The maximum zone-centre phonon frequency without LO shift of Pd2Si (P-62m) as a function of pressure

For Pd2Si (P-62m), we want the pressure at which its maximum zone-centre phonon frequency without LO shift equals 375.01 cm⁻¹ within 2.00 cm⁻¹. Runs with PET-OMat-S in UPET settle this. Only the settings 0, 2.5, 5 and 7.5 GPa were available for the calculations.

The first run, at 0 GPa, gives 341.22 cm⁻¹. Our first run used the outermost setting there is, and the value it gave is too low. That leaves just one side to explore, so we move on to 2.5 GPa, which yields 352.42 cm⁻¹. Going by a straight line through the last two runs, the target lies at about 7.5 GPa. So the next run is at 7.5 GPa, the nearest possible setting, which gives 375.54 cm⁻¹. With this result inside the tolerance, we can stop the search.